Target for VNi2 (Immm): a mean nearest-neighbour distance of 2.4599 Å, within 0.0020 Å. I change the thickness of a film with (001) faces and calculate each setting with PET-OMAD-S in UPET 0.3.1. For this, I am restricted to runs at 3.8, 7.5, 11.3 and 15 Å.

First setting tried: 7.5 Å. Result: 2.4494 Å.

Too low. With a single point I cannot tell the direction, so I tried 11.3 Å as well and got 2.4613 Å.

That matches 2.4599 Å within tolerance. Done.